The question here is at which shear strain between [11-20] and [0001] the mean nearest-neighbour distance of TaNb4CN4 (P3m1) reaches 2.186 Å, within 0.003 Å. I answered it with PET-OMAD-S calculations in UPET. I should say that runs are possible at 0, +2.25, +4.5 and +6.75 % and at nothing in between.

Starting at 0 %, the result was 2.208 Å.
Next comes +4.5 %, with a result of 2.170 Å. The reason for this choice is that the first run, at an end of the available settings, gave a value that was too high, which leaves only one side open.
A linear estimate from the last two runs gives about +2.6 %. The next run was therefore at +2.25 %, the nearest available setting, with a result of 2.188 Å.
This result is close enough to 2.186 Å, so no further runs are needed. The search took three runs in total.